A search among films with (11-20) faces for a chosen surface energy

The task here is to find, among 10 films with (11-20) faces, a crystal whose surface energy is 2.0 J/m² within 0.1 J/m². Each candidate is calculated in turn with PBEsol in Quantum ESPRESSO 7.5. Earlier calculations provide the mean nearest-neighbour distance of every candidate. These values are collected in the following table.

```
candidate         crystal structure    film  mean nearest-neighbour distance (Å)
K5Br2Cl3(11-20)                R-3m   6.8 Å                               3.1033
TiSiC2(11-20)                P6_3mc   6.3 Å                               1.8637
Al2NiAg(11-20)                 R-3m   5.6 Å                               2.4680
Mg2AsI(11-20)                  P3m1   8.2 Å                               2.6421
La2MgTiO6(11-20)                R-3   5.6 Å                               1.9852
GaTlAsP(11-20)                 P3m1   6.1 Å                               2.4440
AlAs(11-20)                wurtzite  10.0 Å                               2.4344
Zn2CdSe3(11-20)                P3m1   8.2 Å                               2.4324
SnPbSeS(11-20)                  R3m   8.4 Å                               2.6939
AlInO3(11-20)                   R3c   5.2 Å                               1.9104
```

Among films with (11-20) faces, a larger mean nearest-neighbour distance mostly goes with a lower surface energy, as earlier results show. This tells us which candidates to try first.

The search opens with AlInO3(11-20), which gives 1.3 J/m².

To raise the value, the next candidate is TiSiC2(11-20), with a smaller mean nearest-neighbour distance, namely 1.8637 Å. Its result is 2.0 J/m².

This crystal therefore meets the target of 2.0 J/m² within the tolerance, and the search ends after two runs.